## Control of in-plane stress in Cu2ZnSnSe4 (I-42m) by biaxial strain in the (110) plane

At what biaxial strain in the (110) plane does the in-plane stress of Cu2ZnSnSe4 (I-42m) reach -1.083 GPa, within 0.200 GPa? Calculations with PET-OMAD-S in UPET 0.3.1 are used to answer this. The available settings are limited to -2, -1, +1 and +2 %.

At +2 %, the first run yields 2.122 GPa. So far the value is too high. The next setting, +1 %, is chosen on the side indicated by the fact that more stretching needs more tensile stress, and it gives 1.089 GPa. From a linear estimate through the last two points, the target lies at about -1.1 %. The run at the nearest available setting, -1 %, gives -1.070 GPa. The target value -1.083 GPa is reached within the tolerance, which ends the search.